**Search over biaxial strain in the (0001) plane for a chosen in-plane stress of ZrTiN2 (P-6m2)**

This search sought the biaxial strain in the (0001) plane giving ZrTiN2 (P-6m2) an in-plane stress of -5.101 GPa, within 0.900 GPa. All runs used SCAN with VASP. Runs were possible only at -1.5, -0.75, +0.75 and +1.5 %.

The search started at +0.75 %, which gave 4.523 GPa. The value so far was too high. Since more stretching needs more tensile stress, the next run used -0.75 %, which gave -4.672 GPa. As this lay within the tolerance, the search stopped here, having used two runs.